The question is which of 14 crystals of two elements has a refractive index of 2.13, within 0.09. I calculated the refractive index one candidate at a time with PBE+D3(BJ) in the unnamed plane-wave code.

From earlier calculations I already had the band gap of each candidate:

\begin{tabular}{lrr}
\hline
candidate & structure & band gap (eV) \\
\hline
HfS2 & CdI2 type & 0.85 \\
SnS2 & CdI2 type & 1.22 \\
PF5 & I4/m & 6.00 \\
BAs & zinc blende & 1.18 \\
CdCl2 & CdI2 type & 3.55 \\
KF & rock salt & 6.17 \\
GeF4 & I4/mmm & 3.85 \\
CaCl2 & R-3m & 5.18 \\
CdCl2 & fluorite & 1.56 \\
AsCl5 & P2\_1/c & 1.37 \\
SiS2 & Ibam & 2.61 \\
MoSe2 & P6\_3/mmc & 0.74 \\
CdCl2 & P-4m2 & 2.98 \\
WSe2 & P6\_3/mmc & 0.87 \\
\hline
\end{tabular}

I chose the next candidate using a trend from earlier results: for crystals of two elements, a larger band gap mostly means a lower refractive index. I began with KF. Its refractive index comes out at 1.41. That is too low. The next candidate has a smaller band gap. It is GeF4, at 3.85 eV, and it gives 1.50. To bring the value up, SiS2 is chosen for its smaller band gap (2.61 eV). Result: 2.07. That matches 2.13, so this is the crystal I was after, found in three runs.